Runs with r2SCAN in VASP are to find the pressure at which the lattice parameter c of InCdCuO3 (P3m1) is 7.31 Å, within 0.03 Å. Only 0, 5, 10, 15 and 20 GPa are available as settings.

The first setting, 0 GPa, gives 7.83 Å. So far the value is too high. It is known that pressure usually shortens the lattice parameters, so the next run uses 10 GPa and gives 7.53 Å. A straight line through the last two runs reaches the target near 17.3 GPa. The nearest available setting is 15 GPa, which gives 7.41 Å. The last two points, joined by a straight line, give about 19.2 GPa. Closest available is 20 GPa, giving 7.29 Å. This lies within tolerance. No further runs are needed.